The task is to find the share of Sn replaced by Ge that brings the lattice parameter b of Sn2Sb (P2) to 23.356 Å, within 0.060 Å. Each run is a calculation with PBEsol in the unnamed code. Runs are possible only at the settings 0, 12.5, 62.5, 87.5 and 100 %.

The first run is at 62.5 %. It gives 23.824 Å. This is too high. One run alone does not tell us which way to go, so we try 100 %. It gives 23.370 Å. This is within the tolerance. The search ends here.